Target: a surface energy of 2.65 J/m², within 0.05 J/m², among 11 films that contain molybdenum. Candidates are computed one by one using PBE in VASP.

The table lists the mean nearest-neighbour distance of each candidate, taken from earlier calculations.

| candidate | crystal structure | film | mean nearest-neighbour distance (Å) |
|---|---|---|---|
| WMoN2(100) | Pnnm | 9.9 Å | 2.1240 |
| NbMoCN(11-20) | P3m1 | 4.4 Å | 2.0915 |
| NiMoSi(110) | half-Heusler | 9.9 Å | 2.3784 |
| W3Mo2(100) | C2/m | 6.5 Å | 2.6187 |
| WMoSi4(100) | Cmmm | 6.8 Å | 2.5571 |
| MoO2(100) | P4_2/mnm | 11.7 Å | 1.9781 |
| WMo6(110) | C2/m | 8.7 Å | 2.6088 |
| TiMoN2(10-10) | P-3m1 | 7.4 Å | 2.0831 |
| RuMo(11-20) | R-3m | 9.7 Å | 2.6166 |
| VMoN2(10-10) | P-3m1 | 7.3 Å | 2.0331 |
| GaMoSi(0001) | P3_212 | 6.6 Å | 2.5854 |

The choice is guided by earlier results for films that contain molybdenum: where the mean nearest-neighbour distance is larger, the surface energy is mostly higher.

The search begins with MoO2(100), at 1.17 J/m². Below the target, hence W3Mo2(100) next, whose mean nearest-neighbour distance of 2.6187 Å is larger. Result: 3.49 J/m². By a straight line through the last two results, the target lies at a mean nearest-neighbour distance of about 2.3868 Å. The closest remaining crystal, NiMoSi(110) (2.3784 Å), gives 1.74 J/m². From a straight line through the last two points, the mean nearest-neighbour distance should be near 2.5034 Å. We choose WMoSi4(100), with 2.5571 Å, and obtain 2.21 J/m². Since the value is too low, we pick RuMo(11-20) with its larger mean nearest-neighbour distance (2.6166 Å) and obtain 2.47 J/m². The search ends without a match. The results so far and the search rule put the wanted mean nearest-neighbour distance between 2.6166 Å and 2.6187 Å, and no untried candidate falls in that range. The closest result was that of RuMo(11-20), at 2.47 J/m².